## Locating a target bulk modulus among crystals that contain nitrogen

Which of 15 crystals that contain nitrogen has a bulk modulus of 85 GPa, within 7 GPa, is determined with PET-MAD-S 1.6 in UPET 0.3.1, the bulk modulus being calculated for one candidate at a time.

The volume per atom of each candidate is known from earlier calculations and is listed below.

```
candidate             volume per atom (Å³)
RuWCN (Pmn2_1)                        10.4
Al2Ga3InP3N3 (P31m)                   15.8
Nb2Si2CN (P4mm)                       11.6
Y5GaN6 (P3m1)                         16.3
Hf2Mo2C3N (R3m)                       11.2
Ga2InB2N5 (I-4m2)                      9.6
BaSrZn2N2F2 (P2_1/m)                  15.2
Al2InB3N6 (Cm)                         9.0
Hf2TiNbN4 (Imma)                      10.9
Al6GaInN8 (Pm)                        11.1
Al2In4As3N3 (P3m1)                    19.6
TaNbN2 (C2)                           11.5
TiNbN2 (P-3m1)                        10.1
ScIn5N6 (P31m)                        15.4
Zr4HfV2N7 (Cm)                        11.2
```

The choice is guided by earlier results for crystals that contain nitrogen, in which those with a larger volume per atom mostly have a lower bulk modulus.

1. As the first candidate, Hf2Mo2C3N is calculated, and its bulk modulus comes out as 263 GPa.
2. This is too high, so a crystal with a larger volume per atom is taken next: Al2In4As3N3, with 19.6 Å³. It gives 88 GPa.

The target value of 85 GPa is reached with this crystal, after two runs in total.